Young's modulus among crystals that contain germanium

The question here is which of 15 crystals that contain germanium reaches a Young's modulus of 303.0 GPa, give or take 10.0 GPa. We calculated the Young's modulus one candidate at a time, using PBEsol in the unnamed code.

From earlier calculations we already know the mean nearest-neighbour distance for every candidate. These values are shown here:

| candidate | structure | mean nearest-neighbour distance (Å) |
|---|---|---|
| SiGe2Pb3 | P3m1 | 2.709 |
| Ti6SiGe2 | P-62m | 2.578 |
| Pd6SiGe2 | P-62m | 2.487 |
| SiGe2Sn3N8 | Cm | 1.962 |
| MgCdGe | half-Heusler | 2.766 |
| SiGe2Sn3 | P3m1 | 2.622 |
| Ti3MoGe2 | P-3m1 | 2.597 |
| Ti3WSi2Ge2 | Pmmm | 2.568 |
| Si4GeC5 | P3m1 | 1.894 |
| Ti3NbSi2Ge2 | Pmmm | 2.595 |
| Si3Ge3N8 | Cc | 1.760 |
| Si2Ge3C | P3m1 | 2.189 |
| Pt6SiGe2 | P-62m | 2.475 |
| Si3GeSn2N8 | Cc | 1.785 |
| Ge3Sn3N8 | Imm2 | 1.996 |

To pick candidates, we used a trend from earlier results for crystals that contain germanium. There, a larger mean nearest-neighbour distance mostly comes with a lower Young's modulus.

For Pt6SiGe2, our first candidate, we get a Young's modulus of 128.9 GPa.

That falls short of the target. Moving to a smaller mean nearest-neighbour distance, we tried Si4GeC5 at 1.894 Å, which gives 417.5 GPa.

From a straight line through the last two results, the target lies at a mean nearest-neighbour distance of about 2.125 Å. The nearest candidate left is Si2Ge3C, with 2.189 Å, giving 142.8 GPa.

The linear estimate from the last two results is a mean nearest-neighbour distance of about 2.017 Å. We chose Ge3Sn3N8, the nearest of those left at 1.996 Å, and got 290.7 GPa.

Following a straight line through the last two points, the target should be at a mean nearest-neighbour distance of roughly 1.980 Å. SiGe2Sn3N8 (1.962 Å) is the closest remaining candidate, and it gives 306.0 GPa.

Since this is within the tolerance of the target, we can stop here.